For Mg2Ge (antifluorite), I searched for the share of Ge replaced by Si that gives a longitudinal speed of sound of 7.39 km/s within 0.10 km/s, using PET-OMat-S in UPET 0.3.1. Only 0, 25, 50, 75 and 100 % can be run, and nothing in between.

The initial calculation at 25 % gives 6.27 km/s. That is too low, and one run does not show which direction helps, so I ran 0 % as well: 5.73 km/s. A straight-line estimate through the last two runs gives about 77 %. Running the nearest setting, 75 %, yields 7.35 km/s. That is within the tolerance of the target, so the search stops here after three runs.